The question is which of 11 crystals of three elements has an effective electron mass of 0.42 mₑ, to within 0.02 mₑ. The effective electron mass is calculated for one candidate at a time with CP2K at the rev-vdW-DF2 level. The crystal structures had previously been relaxed with r2SCAN+D3(BJ).

Previous calculations provide the band gap for all of the candidates. These values are given below.

| candidate | band gap (eV) |
|---|---|
| Mo2TeS3 (Cm) | 0.68 |
| AlB7P8 (Fmm2) | 0.59 |
| Sn2SeS3 (P3m1) | 0.68 |
| Ge2H2O3 (R-3) | 4.33 |
| AlB7N8 (Fmm2) | 3.64 |
| HfSeS (P2_1/m) | 0.75 |
| HfPtS4 (P2/m) | 0.79 |
| Si2H2O3 (R-3) | 6.23 |
| MoTeSe (P6_3mc) | 0.66 |
| Hf2Se3S (P3m1) | 0.48 |
| AlBN2 (Pmm2) | 2.53 |

In earlier results for crystals of three elements, the band gaps and effective electron masses have mostly risen together, a larger band gap usually meaning a larger effective electron mass. The selection follows this pattern. We begin with Sn2SeS3, which gives 0.35 mₑ. Being too low, the result points towards a larger band gap. The choice falls on HfPtS4 (0.79 eV), which gives 0.42 mₑ. This crystal therefore meets the requirement, and the search is complete.